We look for the strain along [110] under uniaxial stress that brings the maximum zone-centre phonon frequency without LO shift of MgO (rock salt) to 391.14 cm⁻¹, allowing a deviation of 3.00 cm⁻¹. The runs are PBEsol calculations carried out in Quantum ESPRESSO. Calculations are available only at 0, +1.2, +2.4 and +3.6 %, so the answer has to be chosen from among these settings.

The first run, at 0 %, gives 386.06 cm⁻¹.

We started at one end of the available settings, and the value there is too low. Only the settings on the opposite side can help, so the next run uses +1.2 % and yields 398.79 cm⁻¹.

Since no further setting lies between 0 % and +1.2 %, and neither of their results is within the tolerance of the target, no setting satisfies the condition. The closest is 0 %, which gives 386.06 cm⁻¹. Linear interpolation between the two results suggests that 391.14 cm⁻¹ would be met at about +0.5 %.